### Screening crystals that contain indium for a set value of transverse speed of sound

Which of 10 crystals that contain indium has a transverse speed of sound of 1.99 km/s, within 0.03 km/s? The transverse speed of sound is calculated with r2SCAN in GPAW 26.7.0, one candidate at a time.

The mean nearest-neighbour distance of each candidate is known from earlier calculations and is listed below.

```
candidate          mean nearest-neighbour distance (Å)
ZnIn2Se2S2 (Cmm2)                                 2.42
GaIn3H12 (R-3m)                                   1.85
Ga2InSb2P (I-4m2)                                 2.58
Ga3InAs4 (P-43m)                                  2.49
Ga3InSb3As (P3m1)                                 2.61
GaIn2AsP2 (Imm2)                                  2.45
In2SbP (P-4m2)                                    2.65
ZnIn2Se4 (P-42m)                                  2.51
ZnIn2S4 (P-42m)                                   2.38
InSb (wurtzite)                                   2.83
```

The choice is guided by earlier results for crystals that contain indium. In these, a larger mean nearest-neighbour distance mostly accompanies a lower transverse speed of sound.

Starting with Ga2InSb2P, the result is 2.48 km/s. The result exceeds the target. The next candidate should have a larger mean nearest-neighbour distance, and In2SbP, at 2.65 Å, is chosen. It yields 2.25 km/s. A linear estimate places the target at a mean nearest-neighbour distance of about 2.73 Å. Among those not yet calculated, InSb comes closest with 2.83 Å. It yields 2.00 km/s. InSb gives 2.00 km/s and satisfies the requirement. In total, three runs were made.